At which strain along [0001] under uniaxial stress does the band gap of BN (P6_3/mmc) reach 3.27 eV, within 0.01 eV? Calculations with LDA (VWN) in FLEUR MaX-R8.1 should answer this. The structures come from an earlier relaxation with rev-vdW-DF2. The available settings are -2.4, -1.6, -0.8 and 0 %, and no others.

The search begins at 0 %, with a result of 3.36 eV.
We started at the end of the range, and the result came out too high. That leaves settings on one side only. Next is -0.8 %, which gives 3.32 eV.
The last two runs, joined by a straight line, point to about -1.80 %. So the next run is at -1.6 %, the nearest setting available, and it gives 3.27 eV.
Close enough to the target of 3.27 eV. The search ends after three runs.